I look for a volume per atom of 11.5 Å³, within 0.5 Å³, among 12 crystals of space group Pm that contain platinum. The calculations are done with PET-OMat-S in UPET 0.3.1, one crystal at a time. For every candidate the mean atomic mass is known in advance, as the following table shows.

| candidate | mean atomic mass (u) |
|---|---|
| Fe2CoPtB4 | 51.1 |
| Hf3PtSi4 | 105.4 |
| PdPt3Si4 | 100.5 |
| In2Hg3Pt3 | 177.1 |
| PdPtIr2Si4 | 99.8 |
| NiPdPt2Ge4 | 105.7 |
| Cd3Pt3Sn2 | 145.0 |
| Ni2PtRuSi2Ge2 | 76.9 |
| CoNi2PtB4 | 51.8 |
| Co2Ni8PdPt | 74.1 |
| Mn3PtIrMo3 | 105.0 |
| PdPt7Se8 | 131.5 |

I rely on a pattern seen earlier for crystals of space group Pm that contain platinum: those with a higher mean atomic mass mostly show a larger volume per atom.

The first candidate is Cd3Pt3Sn2. It gives 20.2 Å³. Since the value lies above the target, I choose a crystal with a lower mean atomic mass. This is Co2Ni8PdPt (74.1 u), which gives 11.7 Å³. That is within the tolerance, so this is the crystal I was looking for.